# Searching among crystals of the WC type for a given Fermi velocity

We are given 12 crystals of the WC type and wish to find one whose Fermi velocity lies within 0.2 ×10⁵ m/s of 2.5 ×10⁵ m/s. The Fermi velocity is computed for a single candidate at a time, with revPBE in FLEUR MaX-R8.1. All geometries were taken from earlier relaxations with PBEsol.

For every candidate the mean atomic mass is known beforehand, as listed here.

| candidate | mean atomic mass (u) |
|---|---|
| NiPt | 127 |
| NbP | 62 |
| ErNb | 130 |
| NiCu | 61 |
| CoPt | 127 |
| MoN | 55 |
| CoPd | 83 |
| WN | 99 |
| HfN | 96 |
| ErHf | 173 |
| TiRh | 75 |
| AlNi | 43 |

Among crystals of the WC type, a higher mean atomic mass has mostly gone with a lower Fermi velocity in earlier results, and this guides which candidate to try.

For the first candidate, WN, we obtain a Fermi velocity of 7.1 ×10⁵ m/s. Too high, so a higher mean atomic mass is wanted. We take ErHf (173 u), which yields 0.6 ×10⁵ m/s. The target has not been reached, and so the next choice is ErNb, with a lower mean atomic mass (130 u). This gives 1.2 ×10⁵ m/s. Since the value is too low, we choose NiPt, with a lower mean atomic mass of 127 u, and obtain 2.5 ×10⁵ m/s. So this is the crystal we were seeking, and no further candidates need be examined.